# What biaxial strain in the (001) plane brings MnFeNi5Pt (Pmm2) to the wanted maximum atomic spin moment

At which biaxial strain in the (001) plane does the maximum atomic spin moment of MnFeNi5Pt (Pmm2) reach 3.241 μB, within 0.006 μB? Calculations with PBE in the unnamed code answer this. Calculations can only be carried out at the following settings: -3, -2, -1 and 0 %.

We start at -2 %. The result is 3.279 μB.

This is too high, and a single run does not show which way to go, so a second run is made at -3 %. It gives 3.240 μB.

This is within the tolerance of the target, so the search ends here.